Using VASP with PBEsol, we change the pressure for Li2O (antifluorite) until its density lies within 0.010 g/cm³ of 2.253 g/cm³. No setting other than 0, 3, 6 and 9 GPa can be run.

We start at 0 GPa and obtain 2.058 g/cm³. The current result is too low. Because pressure raises the density, the step goes to 6 GPa. It gives 2.192 g/cm³. The linear estimate from the last two runs is about 8.7 GPa, so the next run is at 9 GPa, the closest available setting: 2.251 g/cm³. At 9 GPa the result, 2.251 g/cm³, is close enough to 2.253 g/cm³. The search took three runs.